Among 11 crystals that contain zirconium, one with a density of 6.6 g/cm³ ± 0.2 g/cm³ is sought. Each candidate is calculated in turn, using PET-OMat-S in UPET. The mean atomic mass of each candidate is already known:

| candidate | mean atomic mass (u) |
|---|---|
| ZrAlCu2 (Heusler) | 61.3 |
| BaSrZrHfO6 (F-43m) | 59.1 |
| Zr2HfTiSi4 (Pmm2) | 65.1 |
| ZrHfO4 (P-42_1m) | 55.6 |
| ZrTi3Si8 (C222) | 38.3 |
| ZrHf2IrSi4 (Pm) | 94.1 |
| KLaZrTiO6 (P2/m) | 41.3 |
| ZrGe (NiAs type) | 81.9 |
| Zr2SiGeO8 (Cmm2) | 34.3 |
| ZrTi2CoSi4 (Pm) | 44.8 |
| Zr2TaMoC4 (C2/m) | 63.4 |

For crystals that contain zirconium, earlier results indicate that mean atomic masses and densities mostly rise together. Candidates are chosen accordingly.

Starting with ZrHf2IrSi4, the calculation gives 9.5 g/cm³.

Above target. ZrAlCu2, whose mean atomic mass is lower at 61.3 u, gives 6.7 g/cm³.

This crystal matches the target of 6.6 g/cm³. The search ends after two runs.